Selecting a candidate by minimum direct gap from crystals of space group P1

Target: a minimum direct gap of 0.674 eV, within 0.100 eV, among 15 crystals of space group P1. Each candidate is calculated in turn with r2SCAN in GPAW. Listed below is the mean atomic mass of each candidate, known in advance.

```
candidate      mean atomic mass (u)
Re2MoSe4                        112
SnO2                             50
Zn2Ge2SbAsP2                     67
Si5Ge7P16                        41
CdHg5Te6                        157
HfTi7O16                         32
MgZnCdHg3Te6                    131
CdAg2HgAs2S6                     73
ZnCu2SnSe3S                      73
Ta3NbO10                         57
MgAg2HgAs2S6                     65
Mg3Si2Ge2SnN8                    32
ZnCu2SnSeS3                      61
Zn2Si2SbAsP2                     56
Si11GeN16                        22
```

As earlier results for crystals of space group P1 show, a higher mean atomic mass usually means a smaller minimum direct gap. Candidates are chosen with this in mind.

The first candidate is SnO2, and its minimum direct gap comes out as 2.982 eV.

Next, Re2MoSe4, picked for its higher mean atomic mass of 112 u because the last value was too high. It returns 1.403 eV.

From the last two results, a linear estimate calls for a mean atomic mass of roughly 141 u. Next is MgZnCdHg3Te6, with 131 u, returning 0.652 eV.

Target of 0.674 eV met. This crystal is the one the search was after.